A target change in volume per atom among vanadium-doped crystals that contain nitrogen

Target: a change in volume per atom of 1.7 %, within 0.1 %, among 13 vanadium-doped crystals that contain nitrogen. Candidates are computed one by one using r2SCAN in VASP.

Earlier calculations give the distance to the site's neighbours of each candidate:

```
candidate  crystal structure                     defect  mean distance to neighbours (Å)
Ta2NbN3                  R32  V-doped, cell of 24 atoms                           2.2026
ZrHfTiN3                P3m1  V-doped, cell of 24 atoms                           2.2101
Ta3WN4                 P-6m2  V-doped, cell of 32 atoms                           2.1992
WN                    P6_3mc  V-doped, cell of 32 atoms                           2.1451
Ti5C2N3                 C2/m  V-doped, cell of 30 atoms                           2.1287
Zr4Ti4N5               P-4m2  V-doped, cell of 26 atoms                           2.1917
W2MoN3                 P-62c  V-doped, cell of 36 atoms                           2.1715
HfTiN2                P4/mmm  V-doped, cell of 32 atoms                           2.1731
BaSi6N8O                Imm2  V-doped, cell of 32 atoms                           1.8190
ZrHfN2                 P-3m1  V-doped, cell of 32 atoms                           2.2314
Hf2SN2                 P-3m1  V-doped, cell of 30 atoms                           1.9571
MgSiN2                Pna2_1  V-doped, cell of 32 atoms                           1.8706
TiMoN2                  P3m1  V-doped, cell of 32 atoms                           2.1548
```

Earlier results for vanadium-doped crystals that contain nitrogen show that those with a larger distance to the site's neighbours mostly have a smaller change in volume per atom, which guides the choice.

First up is V-doped Ta3WN4: −1.1 %. Too low. Next is V-doped MgSiN2, with the smaller distance to the site's neighbours of 1.8706 Å, giving 1.8 %. After two runs, V-doped MgSiN2 gives 1.8 % and meets the target of 1.7 %.